We look for the pressure at which Ga3InSe3S (P3m1) has a mean nearest-neighbour distance of 2.445 Å. A result within 0.002 Å of this counts as a match. All runs use r2SCAN+D3(BJ) in GPAW. It helps to know from the start that runs are possible only at 0, 1.5, 3, 4.5 and 6 GPa and at no setting in between.

The first run, at 0 GPa, gives 2.470 Å. Let us use what we know from physics. The current value is too high, and pressure usually brings the atoms closer together. That points us toward 1.5 GPa, and the calculation gives 2.456 Å.

The last two runs define a straight line, and that line reaches the target near 2.7 GPa. The closest setting on offer is 3 GPa. It gives 2.444 Å. We have reached 2.445 Å within the tolerance, and the search ends here.